## Screening crystals of four elements for a particular mean nearest-neighbour distance

Among 11 crystals of four elements, the search is for a crystal with a mean nearest-neighbour distance of 1.9978 Å, allowing 0.0200 Å. Each candidate's mean nearest-neighbour distance is computed in turn with PET-MAD-S 1.6 in UPET.

For each candidate, the mean atomic mass is available in advance, as shown here.

\begin{tabular}{lr}
\hline
candidate & mean atomic mass (u) \\
\hline
ZrHfGe2O8 (P2) & 45 \\
Ti4Ge2SnC3 (P3m1) & 49 \\
K2TaNbO6 (Fm-3m) & 45 \\
CaZr3Pb2O9 (P4mm) & 58 \\
AlGa3As2N2 (Cm) & 52 \\
GaTlAsP (R3m) & 95 \\
Ge4Sn2Pb3C (R3m) & 116 \\
AlGa2SbP2 (I-4m2) & 58 \\
Sr2LiInSb2 (Pmn2\_1) & 90 \\
TaNbW2O8 (Cmm2) & 64 \\
Al3InAsN3 (P3m1) & 39 \\
\hline
\end{tabular}

For crystals of four elements, earlier work suggests a general tendency: where the mean atomic mass is higher, the mean nearest-neighbour distance is mostly larger as well. The search makes use of this. The first calculation, for GaTlAsP, yields 2.4990 Å. Too high, then. Moving to a lower mean atomic mass leads to AlGa2SbP2 (58 u), for which the calculation returns 2.4333 Å. With the value above the target, Al3InAsN3 is chosen for its lower mean atomic mass of 39 u. Its result is 1.9917 Å. That matches the target of 1.9978 Å, so this crystal is the one being looked for.